The aim is a bulk modulus of 41.84 GPa for GaIn5As6 (Cm), with a tolerance of 0.60 GPa. The required share of As replaced by Sb is located by a series of SevenNet-l3i5+D3(BJ) calculations in SevenNet. The settings considered here are restricted to 0, 16.7, 50, 83.3 and 100 %.

An initial run is made at 0 % and results in 55.69 GPa. The first calculation used the setting at one end of the range and gave a value above the target. The search was accordingly restricted to the remaining side, where 50 % yielded 47.55 GPa. A linear estimate from the last two runs places the target near 85 %. The closest setting available is 83.3 %, and it yields 43.03 GPa. The last step went in the right direction but not far enough, so 100 % is tried next. It gives 39.84 GPa. No setting was found that meets the target. The results for 83.3 % and 100 %, which are adjacent, enclose 41.84 GPa, yet both lie outside the tolerance. The nearest value, 43.03 GPa, is obtained with 83.3 %, and a straight line between the two results reaches the target at roughly 90 %.

The calculations are summarised below in the order of their execution.

```
share replaced (%),bulk modulus (GPa)
0,55.69
50,47.55
83.3,43.03
100,39.84
```